### Young's modulus search among crystals of four elements

The Young's modulus of 13 crystals of four elements is calculated one by one with MACE-MPA-0 (MACE) until one reaches 39.55 GPa within 9.00 GPa. From earlier calculations, volume per atom is already available for each candidate:

\begin{tabular}{lrr}
\hline
candidate & structure & volume per atom (Å³) \\
\hline
Fe2CoNi4Pd & C2/m & 11.886 \\
TiPdRuSi6 & P3m1 & 15.777 \\
MgCdSn2O6 & R3 & 12.509 \\
ScTiFe2O6 & R3 & 11.269 \\
Sr2NbRuO6 & P4/mbm & 13.158 \\
GeSnPb4C4 & Imm2 & 20.394 \\
BaTaPO2 & P4/mmm & 17.624 \\
ZrNb3C2N2 & Pm & 11.691 \\
Mg2In2HgSn & Pm & 24.610 \\
Si11GeSn2C2 & Cm & 19.074 \\
Mg2Mn3AlSe8 & R-3m & 23.074 \\
TiZnCu2S4 & Pmn2\_1 & 19.559 \\
TiSbTe2Se2 & Pm & 30.779 \\
\hline
\end{tabular}

For crystals of four elements, earlier results give a trend: where the volume per atom is larger, the Young's modulus is mostly lower. The choice of candidates follows this.

Began with TiPdRuSi6, which gives 68.74 GPa. Above target. The next candidate, BaTaPO2, has a larger volume per atom of 17.624 Å³ and returns 156.63 GPa. Against the heuristic: BaTaPO2 is further from the target. Volume per atom is not all that counts. Continuing. To come down, the next choice is Mg2In2HgSn, whose volume per atom of 24.610 Å³ is larger. It gives 17.97 GPa. Linear estimate: volume per atom about 23.523 Å³. Closest remaining candidate Mg2Mn3AlSe8 (23.074 Å³): 45.71 GPa. This is the crystal sought. Search closed.